## Searching crystals of space group R32 that contain oxygen for a wanted band gap

We search 11 crystals of space group R32 that contain oxygen for a band gap of 2.0 eV, within 0.2 eV. Each candidate needs its own calculation. These use r2SCAN in VASP. The crystal structures were relaxed beforehand with PBE. For all candidates, the mean atomic mass is known in advance. It is listed below.

```
candidate	mean atomic mass (u)
MgZrAl2O6	27
MgAl2SnO6	29
CaSc2HfO6	40
MgHfAl2O6	35
BaZrAl2O6	38
AlIn3O6	47
SrZrAl2O6	33
KCuBi2O6	62
CaZrAl2O6	28
Sr2Au3Sb3O8	79
SrLaSn2O6	56
```

Earlier data on crystals of space group R32 that contain oxygen help here. In these, the band gap is mostly smaller where the mean atomic mass is higher. This tells us which candidate to try. MgZrAl2O6 is calculated first. Its band gap is 4.3 eV. We are above the target. Next is CaSc2HfO6, with a higher mean atomic mass of 40 u. Its result is 3.5 eV. A linear estimate from the last two results points to a mean atomic mass near 64 u. The closest remaining candidate is KCuBi2O6 (62 u). The result is 0.0 eV. By a straight line through the last two results, we need a mean atomic mass of about 49 u. AlIn3O6 has 47 u, the nearest value left. Its result is 2.2 eV. The target of 2.0 eV is met by AlIn3O6, with 2.2 eV. In total we made four runs.